# On the strain along [110] under uniaxial stress required for a chosen uniaxial stress in LaAlO3 (cubic perovskite)

This study identifies, by calculation, the strain along [110] under uniaxial stress required for the uniaxial stress of LaAlO3 (cubic perovskite) to equal -3.622 GPa within 0.700 GPa. All runs use PET-OMAD-S as implemented in UPET. Runs are available exclusively at -2, -1, +1 and +2 %, and no intermediate settings were examined.

At -2 %, the first run returns -7.423 GPa.
The present value is too low. Because more stretching needs more tensile stress, the appropriate next setting is +1 %, and this yields 3.479 GPa.
From a linear estimate through the last two points, the target should lie at roughly -1.0 %. At -1 %, the closest available setting, we obtain -3.517 GPa.
The result agrees with -3.622 GPa to within the tolerance, so the search ends here, after three runs in total.